The question addressed here is which thickness of a film with (0001) faces brings the ionisation energy of GdH3O3 (P6_3/m) to 5.45 eV, to within 0.01 eV, and it is answered by a series of PBE calculations with VASP 6.6.1. Only the settings 3.6, 5.4, 7.2 and 9.1 Å are admissible in the runs, which means that the search proceeds over these values alone.

The first run, at 5.4 Å, gives 5.40 eV. Because the value is too low and the direction of the change is not yet known, a second calculation is carried out at 3.6 Å, giving 5.45 eV. That is close enough to the target, so the search stops at this point, having taken two runs.